**Tuning the formation energy of TiRu3O8 (Immm) by share of Ru replaced by Ge**

For TiRu3O8 (Immm), which share of Ru replaced by Ge gives a formation energy of -1.78 eV/atom, within 0.02 eV/atom? Each run is a PBE calculation in VASP. The set of possible settings is fixed. It consists of 0, 33.3, 66.7 and 100 %.

At 100 %, the first run gives -1.95 eV/atom. A value that is too low at an end setting leaves one direction open. The search takes that direction. 33.3 % gives -1.59 eV/atom. A straight line through the last two runs reaches the target at about 69 %. The nearest available setting is 66.7 %. It gives -1.78 eV/atom. The target was -1.78 eV/atom. This result is within the tolerance, so the search ends.